Finding the biaxial strain in the (0001) plane that gives AlGaIn2O6 (P-6m2) a set mean nearest-neighbour distance

For AlGaIn2O6 (P-6m2), we search for the biaxial strain in the (0001) plane that brings the mean nearest-neighbour distance to 1.9642 Å. A result within 0.0020 Å counts as a match. The method is PBE, and the program is ABINIT 10.8.3. The runs are limited to -4.5, -3, -1.5 and 0 %.

We begin with a run at -1.5 %. It gives 1.9775 Å. It is known that stretching a crystal usually moves its atoms apart. The current value is too high, so the next setting was -3 %. This run gave 1.9688 Å. We moved in the right direction but did not reach the target. So we continue to -4.5 %. The result is 1.9598 Å. The search ends without a match. The target is 1.9642 Å. The results for -4.5 % and -3 % lie on either side of it, but neither is close enough. The best is -4.5 %, which gave 1.9598 Å. Linear interpolation puts the target at about -3.8 %.